**Screening crystals that contain aluminium for a target value of the band gap**

Using WC in GPAW 26.7.0, the band gap is calculated for one candidate after another, in order to find which of 14 crystals that contain aluminium reaches 2.75 eV within 0.20 eV. Before these calculations, the structures were relaxed with PBE. The candidates are listed below together with their known mean atomic mass.

```
candidate   structure  mean atomic mass (u)
AlGaBAs3       C222_1                 55.38
Al3InO6            Cm                 29.18
NbAlO4          P-4m2                 30.65
Al5Sb2As2P         C2                 55.92
AlInFe2Cu2      P-6m2                 63.43
Mn3Al           Fm-3m                 47.95
AlGa2InP4          Cm                 50.64
Al5AsP4           I-4                 33.37
Al2PtIr        P4/mmm                110.32
LaYAl4Rh6      P6/mmm                 79.43
TaAlO4           C2/m                 45.32
Sc4AlInN6          C2                 33.81
ScAlO3           C2/m                 23.99
V4AlTe8         F-43m                 96.27
```

The choice is guided by earlier results for crystals that contain aluminium: where the mean atomic mass is higher, the band gap mostly takes a smaller value.

Starting with AlInFe2Cu2, the calculated band gap is 0.00 eV.

As the value falls short of the target, the next candidate should have a lower mean atomic mass. This is ScAlO3, at 23.99 u, which gives 3.97 eV.

The last two results suggest, by a linear estimate, a mean atomic mass of about 36.11 u. Sc4AlInN6 is closest among those left, at 33.81 u. It yields 1.02 eV.

A straight line through the last two results puts the target at a mean atomic mass of about 28.05 u. Of the crystals left, Al3InO6 comes nearest, with 29.18 u. It gives 2.84 eV.

As this agrees with the target value of 2.75 eV within the tolerance, this crystal is the one sought.